The question was which biaxial strain in the (0001) plane brings the density of HfTi4CN4 (R3m) to 7.209 g/cm³, give or take 0.010 g/cm³. I answered it with PET-OMat-S runs in UPET. We can only run it at -2.25, -1.5, -0.75 and 0 %.

The starting point was -2.25 %, which gave 7.346 g/cm³.

The value so far is too high. We know that stretching a crystal usually lowers its density. So I tried -1.5 % next. It gives 7.276 g/cm³.

From the last two runs, a linear estimate gives roughly -0.78 %. So I ran -0.75 %, the nearest setting. That gave 7.206 g/cm³.

This lies within the tolerance of the target. The search took three runs.